For ZrHf2CN2 (I4/mmm), I look for the biaxial strain in the (001) plane at which the density comes to 11.267 g/cm³, within 0.020 g/cm³, using PBE in VASP. Keep in mind that the setup allows -2.4, -1.6, -0.8 and 0 % and nothing else.

The first result, at 0 %, is 11.139 g/cm³. At this point the result is too low, and stretching a crystal usually lowers its density. That points to −1.6 %, and the run there gives 11.424 g/cm³. The linear estimate from the last two runs puts the target at about −0.72 %. At −0.8 %, the closest setting I can use, the value is 11.280 g/cm³. That result is close enough to 11.267 g/cm³, and the search ends after three runs.